The runs below search for the biaxial strain in the (110) plane that gives CsRb2ScF6 (I4/m) a strain normal to the plane of -2.3 %, allowing 0.2 % either way. They were done with PBEsol in VASP 6.6.1. The data set contains runs for -2.4, -1.2, +1.2 and +2.4 %, and for no other settings.

The first setting tried is -1.2 %, and the result is 1.2 %.

The current value is too high, and a crystal that is stretched in a plane usually gets thinner across it. The search therefore moves to +2.4 %, which gives -2.2 %.

This is within the tolerance, and the search ends after two runs.